Aim of these runs: find the pressure at which the lattice parameter c of HfSn3O6 (P4/mmm) comes to 8.1198 Å within 0.0040 Å. Method: MACE-MPA-0, program: MACE. My calculations are restricted to 0, 2, 4 and 6 GPa, so the answer has to come from those runs.

At 2 GPa the first run gives 8.1492 Å.
Pressure usually shortens the lattice parameters. With the current value too high, that points me to 4 GPa, and the run there gives 8.1199 Å.
That is within the tolerance, so I stop here after two runs.